Which of 14 films with (11-20) faces has a surface energy of 2.3 J/m², within 0.1 J/m²? Candidates were calculated one at a time with MACE-MPA-0+D3(BJ) in MACE.

Earlier calculations had already given the mean nearest-neighbour distance of every candidate. These values are listed below.

```json
[
  {"candidate": "Al3InSb3As(11-20)", "crystal structure": "R3m", "film": "13.0 Å", "mean nearest-neighbour distance (Å)": 2.578},
  {"candidate": "MgHgO2(11-20)", "crystal structure": "P3m1", "film": "6.7 Å", "mean nearest-neighbour distance (Å)": 2.009},
  {"candidate": "AlInCdO4(11-20)", "crystal structure": "R3m", "film": "5.0 Å", "mean nearest-neighbour distance (Å)": 1.957},
  {"candidate": "ScAlGaN3(11-20)", "crystal structure": "P3m1", "film": "9.7 Å", "mean nearest-neighbour distance (Å)": 1.911},
  {"candidate": "HfC(11-20)", "crystal structure": "P6_3mc", "film": "5.7 Å", "mean nearest-neighbour distance (Å)": 2.133},
  {"candidate": "ZnAl4As4Se(11-20)", "crystal structure": "R3m", "film": "8.0 Å", "mean nearest-neighbour distance (Å)": 2.422},
  {"candidate": "TiSiC2(11-20)", "crystal structure": "P3m1", "film": "9.7 Å", "mean nearest-neighbour distance (Å)": 1.859},
  {"candidate": "GaP(11-20)", "crystal structure": "wurtzite", "film": "7.8 Å", "mean nearest-neighbour distance (Å)": 2.330},
  {"candidate": "MgCdSeS(11-20)", "crystal structure": "P3m1", "film": "4.2 Å", "mean nearest-neighbour distance (Å)": 2.439},
  {"candidate": "Ga3B2SbAs4(11-20)", "crystal structure": "R3m", "film": "7.7 Å", "mean nearest-neighbour distance (Å)": 2.265},
  {"candidate": "ZnGeN2(11-20)", "crystal structure": "R3m", "film": "9.5 Å", "mean nearest-neighbour distance (Å)": 1.864},
  {"candidate": "GaIn2P3(11-20)", "crystal structure": "P3m1", "film": "8.1 Å", "mean nearest-neighbour distance (Å)": 2.434},
  {"candidate": "YScAl2N4(11-20)", "crystal structure": "R-3m", "film": "7.8 Å", "mean nearest-neighbour distance (Å)": 2.029},
  {"candidate": "In5Sb2AsP2(11-20)", "crystal structure": "R3m", "film": "4.4 Å", "mean nearest-neighbour distance (Å)": 2.604}
]
```

Previous results for films with (11-20) faces indicated that the surface energy mostly fell as the mean nearest-neighbour distance rose, those with a larger mean nearest-neighbour distance having a lower surface energy. The search followed this.

The search began with AlInCdO4(11-20), which gave 1.2 J/m². Too low, so the search moved to a smaller mean nearest-neighbour distance, choosing TiSiC2(11-20) at 1.859 Å. It gave 2.4 J/m². Its result matched 2.3 J/m² within the tolerance, which made it the crystal looked for.